### Screening films with (10-10) faces that contain oxygen for a wanted ionisation energy

We are looking for a crystal among 11 films with (10-10) faces that contain oxygen with an ionisation energy of 7.62 eV, give or take 0.10 eV. Each candidate is calculated in turn with PBEsol in VASP. We start from the mean nearest-neighbour distance of the candidates, which earlier calculations have already provided.

```
candidate          crystal structure                     film  mean nearest-neighbour distance (Å)
ScAl2InO6(10-10)               P-3m1                   11.2 Å                                1.899
HfSiO4(10-10)                 P6_3mc                    5.1 Å                                1.693
Ce2ZrO6(10-10)                 P-3m1                    6.5 Å                                2.107
MgCdO2(10-10)                   R-3m                    5.4 Å                                1.994
SnO2(10-10)                   P3_121                   10.6 Å                                1.977
ScGa2InO6(10-10)               P-3m1                    5.7 Å                                1.943
Mg2Zn3SnO6(10-10)                  –  10 Å, Sn at the surface                                2.017
Zn3Te2O(10-10)                     –   11 Å, O at the surface                                2.304
YAuO2(10-10)                P6_3/mmc                    9.2 Å                                2.051
GaSiO3(10-10)                  P-31m                    8.1 Å                                1.739
MgZnO2(10-10)                   R-3m                    3.5 Å                                1.982
```

Earlier results for films with (10-10) faces that contain oxygen show that those with a larger mean nearest-neighbour distance mostly have a lower ionisation energy. We use that to pick the next candidate.

Starting with Mg2Zn3SnO6(10-10), we get 5.32 eV.

To bring the value up, we choose a crystal with a smaller mean nearest-neighbour distance, namely GaSiO3(10-10) (1.739 Å). The result is 7.43 eV.

A linear estimate based on the last two results lands at a mean nearest-neighbour distance of about 1.714 Å. The nearest remaining candidate, HfSiO4(10-10) (1.693 Å), gives 7.68 eV.

The result falls inside the tolerance, so this crystal is the one we were after.